The question was which of 9 crystals of space group P6/mmm would give a formation energy of -0.1224 eV/atom, with a tolerance of 0.0200 eV/atom. Candidates were calculated one after the other with HSE06 in the unnamed plane-wave code.

The table below gives the volume per atom for each candidate, taken from calculations made earlier.

\begin{tabular}{lr}
\hline
candidate & volume per atom (Å³) \\
\hline
Ta4Al3 & 16.5 \\
Al3Mo4 & 14.7 \\
Nb4Al3 & 16.6 \\
SrGa2Ag3 & 21.4 \\
CoSn & 16.3 \\
SrGa2Au3 & 20.8 \\
SrGa2Pt3 & 18.4 \\
Ti4Al3 & 16.1 \\
TaCu2 & 13.7 \\
\hline
\end{tabular}

For crystals of space group P6/mmm, earlier results had shown that the volume per atom and the formation energy mostly moved in opposite directions, with a larger volume per atom giving a lower formation energy. We relied on this when choosing.

We started with Ta4Al3, which gave -0.2660 eV/atom. Because the last result was too low, Ti4Al3, with a smaller volume per atom of 16.1 Å³, was calculated next and gave -0.3850 eV/atom. Against expectation from the rule of thumb, the value for Ti4Al3 moved away from the target, so other factors besides volume per atom played a part. The search was continued. Since the value was too low, the next candidate had a smaller volume per atom. This was TaCu2, with a volume per atom of 13.7 Å³, and it gave 0.0842 eV/atom. The last two results, joined by a straight line, suggested a volume per atom of about 14.8 Å³. The next run was therefore for Al3Mo4, at 14.7 Å³, and gave -0.1108 eV/atom. This was the crystal we had been looking for, and the search ended there.